# Finding a crystal with a given electronic permittivity among crystals of space group R-3m

Among 9 crystals of space group R-3m, I look for one whose electronic permittivity is 2.417 within 0.200. Each candidate gets its own PBEsol calculation in VASP.

For each candidate, the band gap from earlier calculations is:

```
candidate,band gap (eV)
BaPbF6,2.969
NaN3,3.995
NaInS2,1.791
Mg2PI,0.822
CsKCl2,4.910
Cs2HF,3.142
B6As,2.622
Na3AgO2,1.307
Li4BrN,1.676
```

The choice follows what earlier results show for crystals of space group R-3m, namely that the electronic permittivity tends to fall as the band gap rises.

First I calculate BaPbF6 and get 2.706.

Too high, so I move to a larger band gap and pick Cs2HF (3.142 eV). The result is 2.781.

The result for Cs2HF moved away from the target, against the rule of thumb, so the band gap is not all that counts. I continue the search. To bring the result down, a crystal with a larger band gap is needed, and NaN3, with a band gap of 3.995 eV, gives 2.347.

With this crystal the search is complete after three runs.